Finding the pressure at which Hf2TiN2O (I4/mmm) has the desired volume per atom

Calculations with PBEsol, run in VASP, are used to find the pressure that gives Hf2TiN2O (I4/mmm) a volume per atom of 10.51 Å³ within 0.03 Å³. Runs can be carried out at the following settings only: 0, 4, 8, 12 and 16 GPa.

Starting at 0 GPa, the result is 10.78 Å³. The value obtained is too high. Physically, pressure lowers the volume per atom. The search accordingly proceeds to 8 GPa, with a result of 10.49 Å³. This agrees with the target of 10.51 Å³ within the tolerance. The search stops. An interpolation between the runs places the exact target of 10.51 Å³ at about 7.45 GPa.